We seek, among 11 crystals that contain bismuth, a crystal with a longitudinal speed of sound of 3.775 km/s to within 0.090 km/s. Each candidate is calculated in turn with PET-OMAD-S, using UPET.

For each of the candidates, the volume per atom has been determined in previous calculations. The values are as follows.

```
candidate,structure,volume per atom (Å³)
V4AgBiO12,P-1,14.874
CaSnBi2,P4/mmm,28.481
SrCa2BiN,P4/mmm,24.413
ZnCdBi4S8,I-4,25.611
BaLiBi,P6_3/mmc,32.272
Ca2Mg4Bi3P,P3m1,27.213
Li4Ag2PbBi,R3m,18.580
BiVO4,P4/nbm,12.472
BiVO4,I4_1/a,12.575
Sc2BiSbS4,C2,23.364
Tl2Bi2Te3Se,Cm,32.295
```

Earlier results for crystals that contain bismuth show that those with a larger volume per atom mostly have a lower longitudinal speed of sound. This guides the choice among the candidates. For the first candidate, Tl2Bi2Te3Se, the longitudinal speed of sound is found to be 2.543 km/s. As the last result is too low, we move to SrCa2BiN, whose volume per atom is smaller at 24.413 Å³, and obtain 4.597 km/s. Joining the last two results by a straight line suggests a volume per atom of about 27.567 Å³ for the target. Among the crystals not yet calculated, Ca2Mg4Bi3P, with 27.213 Å³, lies nearest, and its result is 3.736 km/s. At 3.736 km/s, the result for Ca2Mg4Bi3P falls within the tolerance, and no further candidates need to be calculated.